We run VASP 6.6.1 with PBE+D3(BJ) on HfSeS (P-3m1) and change the pressure until the minimum optical phonon frequency lands on 34 cm⁻¹, within 1 cm⁻¹. We can only run calculations at 0, 2, 4 and 8 GPa, so those are the settings we have to work with.

The first run, at 8 GPa, gives 44 cm⁻¹. Starting at an end of the range, we get a value that is too high. That leaves one direction to search in. 4 GPa comes next and gives 36 cm⁻¹. That step goes the right way but not far enough, so we push on to 2 GPa, which gives 31 cm⁻¹. Here the search runs out of settings. 34 cm⁻¹ sits between what 2 GPa and 4 GPa give, and those two are neighbours, but each falls outside the tolerance. The best we have is 4 GPa at 36 cm⁻¹. A straight line between their results crosses 34 cm⁻¹ near 3.2 GPa.

This table collects the runs described above, in the order we did them.

| pressure (GPa) | min. optical phonon at Γ (cm⁻¹) |
|---|---|
| 8 | 44 |
| 4 | 36 |
| 2 | 31 |